The aim is to find, among 13 crystals that contain arsenic, one with a minimum direct gap of 2.562 eV, within a tolerance of 0.070 eV. The calculations use HSE06 in VASP 6.6.1 and are done one candidate at a time. Before these calculations, all structures had been relaxed with PBEsol. The mean atomic mass of each candidate is already known and is listed below.

| candidate | structure | mean atomic mass (u) |
|---|---|---|
| In3AsP2 | P3m1 | 80 |
| Ga4InAs5 | I-4m2 | 77 |
| Al3As2P | Imm2 | 44 |
| Al5As4P | R3m | 47 |
| KZnAs | P6_3/mmc | 60 |
| AlAs | wurtzite | 51 |
| Al4GaAs5 | I-4 | 55 |
| Sr3SbAs | Pm-3m | 92 |
| Sr2Mg3As2O2 | I4/mmm | 48 |
| AlGaSbAs | Pmm2 | 73 |
| CdSiAs2 | I-42d | 73 |
| Ga4InSb3As2 | I-4m2 | 91 |
| Al2InAs3 | P3m1 | 66 |

In earlier results for crystals that contain arsenic, the minimum direct gap was mostly smaller when the mean atomic mass was higher. The next candidate is chosen with this in mind.

Starting with Al5As4P, we obtain 2.870 eV.

The result lies above the target, so the search moves to a higher mean atomic mass. Al4GaAs5, at 55 u, gives 2.521 eV.

This is the crystal we were looking for, and the search ends here.